This entry determines the biaxial strain in the (110) plane at which the strain normal to the plane of ScAlN2 (P4/mmm) reaches -0.5 %, within 0.1 %, using PBEsol calculations in VASP 6.6.1. Of all possible settings, only -1.6, -0.8, +0.8 and +1.6 % are covered by calculations.

A first calculation at +1.6 % returns -0.9 %.

The value so far is too low. Since a crystal that is stretched in a plane usually gets thinner across it, the next setting is +0.8 %, on the side this points to. It gives -0.5 %. With that, the result lies within the tolerance, and the search stops after two runs.